To find the share of N replaced by C giving Ta3Nb4VN8 (Cm) a density of states near the Fermi level of 0.663 states/eV per atom (tolerance 0.020 states/eV per atom), a series of RPBE calculations was run in VASP 6.6.1. Geometry relaxation had been carried out with r2SCAN and was not repeated here. Calculations are available only at the following settings: 0, 25, 62.5, 75 and 100 %.

The search starts at 100 %, with a result of 0.743 states/eV per atom. Starting from an end setting gave a result that is too high. The search therefore proceeds in the one direction left open, to 62.5 %, where the result is 0.593 states/eV per atom. The linear estimate is 80 %. The next run is therefore at 75 %, and it gives 0.654 states/eV per atom. This is within the tolerance, and the search ends.